Looking among 11 crystals that contain vanadium for a maximum instantaneous d-shell moment of 1.636 μB within 0.060 μB. Maximum instantaneous d-shell moment is calculated for one candidate at a time, with PBEsol+DMFT in w2dynamics. The input structures are PBEsol relaxed structures. The DMFT results are for the paramagnetic state at 600 K. From earlier calculations, the candidates have the following maximum lasting d-shell moments.

| candidate | structure | max. lasting moment of a d shell (μB) |
|---|---|---|
| VPbO2 | R-3m | 1.9 |
| CsVSb | P4/nmm | 1.3 |
| VW3N4 | P3m1 | 0.4 |
| VAg4 | C2/m | 3.3 |
| ZrVMoN3 | Imm2 | 0.2 |
| TaNbVN3 | Amm2 | 0.1 |
| VC | Cmcm | 0.1 |
| V3Mo | P4/mmm | 0.4 |
| SrVNiAs2 | I-4m2 | 1.0 |
| VO2 | rutile | 0.6 |
| VZn3 | Fmmm | 2.7 |

In earlier results for crystals that contain vanadium, the maximum instantaneous d-shell moment is mostly larger when the maximum lasting d-shell moment is larger. This is used to pick candidates.

1. Beginning with ZrVMoN3, the result is 1.716 μB.
2. This is too high, so a crystal with a smaller maximum lasting d-shell moment is taken next: TaNbVN3, whose maximum lasting d-shell moment is 0.1 μB. It gives 1.673 μB.

This is the crystal sought, found after two runs.